This section follows a search through 15 crystals of space group P4/mmm that contain cobalt for a formation energy of −0.55 eV/atom, with a tolerance of 0.09 eV/atom, where each candidate was calculated in turn with PBEsol in Quantum ESPRESSO 7.5.

The table below lists the mean nearest-neighbour distance of each candidate, as known from earlier calculations.

```
candidate	mean nearest-neighbour distance (Å)
CoPtW6	2.72
TiAl2Co	2.53
Al3Co2Ag	2.50
Mn2Co5Pt	2.42
Sr2MnCoO6	2.03
Ti2MnCo	2.53
Sc2V2CoCu	2.64
Nb2CoCu	2.65
Fe4Co3Ni	2.42
Mn2CoNi	2.46
SrCoNO2	2.01
FeCo2Pd	2.55
Hf2Co4SiGe	2.49
La2CoGeO6	2.03
Co2NiRuSi8	2.32
```

For crystals of space group P4/mmm that contain cobalt, previous results indicate that the formation energy is mostly higher when the mean nearest-neighbour distance is larger, and the search made use of this. The search begins with Nb2CoCu, which gives a formation energy of 0.10 eV/atom. Since the result lies above the target, the next candidate has a smaller mean nearest-neighbour distance. It is Hf2Co4SiGe, at 2.49 Å, and it gives −0.38 eV/atom. Being too high, the result leads to Mn2CoNi, a candidate with a smaller mean nearest-neighbour distance of 2.46 Å. Its calculation gives 0.04 eV/atom. The value for Mn2CoNi runs counter to the rule of thumb and moves away from the target, so the mean nearest-neighbour distance alone does not settle the matter, and the search continues. Being too high, the result leads to Co2NiRuSi8, a candidate with a smaller mean nearest-neighbour distance of 2.32 Å. Its calculation gives −0.49 eV/atom. This is the crystal the search was looking for, so no further candidates were examined.